**A target c-axis Drude plasma energy among crystals that contain nitrogen**

Using PBEsol in VASP 6.6.1, we calculate the c-axis Drude plasma energy of 11 crystals that contain nitrogen one by one until a value of 4.077 eV, within 0.100 eV, turns up.

The candidates and their Fermi velocity, as found in earlier calculations, are these:

| candidate | mean Fermi velocity (×10⁵ m/s) |
|---|---|
| Hf2CN (P4/mmm) | 9.120 |
| Ti2CN (P4/mmm) | 6.095 |
| TiTaCN (P3m1) | 2.608 |
| Ti2N (CdI2 type) | 2.080 |
| Al2PN (R-3m) | 8.193 |
| AlInSbN (R3m) | 4.604 |
| YZrN2 (R-3m) | 8.375 |
| ZrTaN2 (P-3m1) | 4.956 |
| ZrNbCN (R3m) | 6.804 |
| TiMoN (R3m) | 3.743 |
| TaMoN (R3m) | 4.041 |

Earlier results for crystals that contain nitrogen point to a trend. A higher Fermi velocity mostly comes with a higher c-axis Drude plasma energy, so we pick candidates accordingly. First up is Al2PN, which gives 4.670 eV. The last value is too high. A lower Fermi velocity points to ZrNbCN, at 6.804 ×10⁵ m/s, which gives 5.230 eV. This step, to ZrNbCN, went against the expected trend and away from the target. So the Fermi velocity is only part of the picture, and the search continues. Next, with a lower Fermi velocity: ZrTaN2 (4.956 ×10⁵ m/s), giving 4.064 eV. That matches the target within the tolerance. This crystal is the one we were looking for.